Finding the pressure that gives SiC (wurtzite) a target volume per atom

The target here is a volume per atom of 9.93 Å³ for SiC (wurtzite), accepted within 0.04 Å³. Runs at different values of the pressure are calculated with PET-MAD-S 1.6 in UPET until one meets it. No run can be made at settings other than 0, 5, 10 and 20 GPa.

The first run, at 0 GPa, gives 10.37 Å³. Because pressure lowers the volume per atom, and the value so far is too high, the workflow moves to 5 GPa. This run gives 10.13 Å³. From the last two runs, a linear estimate puts the target at about 9.2 GPa. The run is made at 10 GPa, the nearest available setting, and gives 9.92 Å³. This result is within the tolerance, so the search ends here.